The maximum zone-centre phonon frequency without LO shift across crystals that contain nickel: finding a match

Which of 13 crystals that contain nickel has a maximum zone-centre phonon frequency without LO shift of 268 cm⁻¹, give or take 6 cm⁻¹? To answer this, we calculate the maximum zone-centre phonon frequency without LO shift of one candidate after another, using vdW-DF-C09 in SIESTA 5.4.2. The following table shows the mean nearest-neighbour distance for each candidate, as obtained in earlier calculations.

```
candidate      structure  mean nearest-neighbour distance (Å)
In2NiPdSn4         P-3m1                                2.710
Ti2Ni       antifluorite                                2.497
NiRuBi2            P-3m1                                2.728
NiPdTe4             P2/m                                2.616
NiBr2               R-3m                                2.514
NiCl2               R-3m                                2.369
NiH2O2             P-3m1                                1.205
Hf2Ni       antifluorite                                2.654
ZnNiBi2            P-3m1                                2.658
NiCu2           fluorite                                2.337
NiSi2           fluorite                                2.350
FeNiPd2             P2/m                                2.608
Ni2CN             P4/mmm                                2.013
```

For crystals that contain nickel, earlier results suggest that a larger mean nearest-neighbour distance mostly goes with a lower maximum zone-centre phonon frequency without LO shift. This trend helps us decide which candidate to try next.

We start with NiBr2, whose maximum zone-centre phonon frequency without LO shift comes out as 210 cm⁻¹. Because the value is below the target, we look for a smaller mean nearest-neighbour distance and take Ti2Ni (2.497 Å). Its result is 261 cm⁻¹. The result lies below the target. Following the rule of thumb, we pick a crystal whose mean nearest-neighbour distance is smaller, namely NiCl2 (2.369 Å), and obtain 270 cm⁻¹. This is the crystal we wanted, found after three runs.